The question is this. At what strain along [0001] under uniaxial stress does the volume per atom of SrCuSb (P6_3/mmc) reach 27.390 Å³, within 0.040 Å³? We answer it with revPBE calculations in SIESTA. Only a fixed set of settings is allowed: -2, -1, 0, +1 and +2 %.

At 0 %, the starting point, the value is 27.479 Å³.

The current value is too high. It is known that stretching a crystal usually gives it more volume. This points towards −1 %, which gives 27.289 Å³. No setting meets the target. The settings −1 % and 0 % are neighbours, and 27.390 Å³ falls between their results. Both miss the tolerance. The nearer is 0 %, with 27.479 Å³. Linear interpolation puts the target at roughly −0.5 %.